The search concerned Zr2TiVS8 (P-3m1): at which pressure would its volume per atom be 19.947 Å³, within 0.080 Å³? It was carried out with r2SCAN+D3(BJ) in GPAW. No settings other than 0, 1, 2 and 4 GPa could be used for the runs.

The value obtained in the first run, at 0 GPa, was 20.408 Å³.

So far the result had been too high. It is known that pressure lowers the volume per atom. The search therefore moved to 2 GPa, and this gave 19.484 Å³.

A straight line through the two most recent runs met the target at roughly 1.0 GPa. Since 1 GPa was the nearest available setting, it was taken next. It gave 19.895 Å³.

The result was therefore close enough to the target of 19.947 Å³, and no further runs were made.